### Search over pressure for a chosen density of ZrPbSeO2 (P4/mmm)

At which pressure does the density of ZrPbSeO2 (P4/mmm) come to 7.039 g/cm³, within 0.030 g/cm³? The search answers this with MACE-MPA-0 calculations in MACE. Calculations are available only at 0, 2.5, 5, 7.5 and 10 GPa.

At 0 GPa, the first run gives 6.882 g/cm³. A result that is too low calls for a change of setting. The change is chosen because pressure raises the density. 5 GPa is taken next. It yields 7.217 g/cm³. By a straight line through the last two results, the target lies at about 2.3 GPa. Of the available settings, 2.5 GPa is nearest. It yields 7.054 g/cm³. This value is close enough to the target. The search is complete.

All runs are collected in the following table. They appear in the order in which they were carried out.

| pressure (GPa) | density (g/cm³) |
|---|---|
| 0 | 6.882 |
| 5 | 7.217 |
| 2.5 | 7.054 |